**Matching a target shear modulus within a set of crystals that contain indium**

The task is to identify which of 12 crystals that contain indium has a shear modulus of 56.62 GPa, within 2.00 GPa. The shear modulus is calculated with SevenNet-0 in SevenNet, one candidate at a time. Earlier calculations provide the mean nearest-neighbour distance for every candidate, as given in the following table.

```
candidate                  mean nearest-neighbour distance (Å)
InBN2 (P-4m2)                                            1.801
Mg3In (Cu3Au type)                                       3.185
In4SbAsP2 (P-42m)                                        2.647
Sc9InSn2B3 (P-3m1)                                       2.524
Sc2GaInO6 (P1)                                           2.003
InAg7AuSn (Pm)                                           2.907
GaInAs2 (P-4m2)                                          2.556
ScIn3O6 (R32)                                            2.131
In6SbAs4P (Cm)                                           2.652
ScInO3 (cubic perovskite)                                2.209
GaIn6As7 (R3m)                                           2.636
AlIn4BiP4 (Cm)                                           2.544
```

Earlier results for crystals that contain indium show that those with a larger mean nearest-neighbour distance mostly have a lower shear modulus. This guides the choice of candidates.

1. Starting with Sc2GaInO6, one obtains a shear modulus of 44.31 GPa.
2. As the result falls short of the target, the next candidate should have a smaller mean nearest-neighbour distance. InBN2, at 1.801 Å, is chosen and yields 58.03 GPa.

It is thus the crystal that was sought, and the search ends here.